Searching crystals that contain cadmium for a target minimum direct gap

Below, 13 crystals that contain cadmium are examined one at a time until one has a minimum direct gap within 0.100 eV of 3.986 eV. Each minimum direct gap is calculated with MS2 in VASP. Before these calculations, all structures had been relaxed with PBEsol. Each candidate's mean atomic mass is known in advance and appears in the table below.

| candidate | mean atomic mass (u) |
|---|---|
| CdFe2O4 (I4_1/amd) | 41.2 |
| CdPb4S5 (P-6m2) | 110.2 |
| ZnCd2SeS2 (I-4m2) | 72.2 |
| LiCd5O3F5 (R3m) | 50.9 |
| Zn4CdS5 (R3m) | 53.4 |
| Ca2MgCdI2N2 (Cmm2) | 62.3 |
| CdS (P6_3mc) | 72.2 |
| CdSO4 (Pmn2_1) | 34.7 |
| CdSnO3 (R32) | 55.8 |
| SrCdNF (R3m) | 58.3 |
| CdCO3 (R-3c) | 34.5 |
| ZnGa4CdO8 (F-43m) | 41.8 |
| SrCd2Sb2 (P-3m1) | 111.2 |

We rely on a trend seen in earlier results for crystals that contain cadmium. Those with a higher mean atomic mass mostly have a smaller minimum direct gap.

1. The first candidate is LiCd5O3F5, whose minimum direct gap comes out at 0.976 eV.
2. Since the value falls short of the target, CdCO3 was taken next because of its lower mean atomic mass of 34.5 u. The result is 4.047 eV.

This crystal is the one the search was for. It took two runs to find it.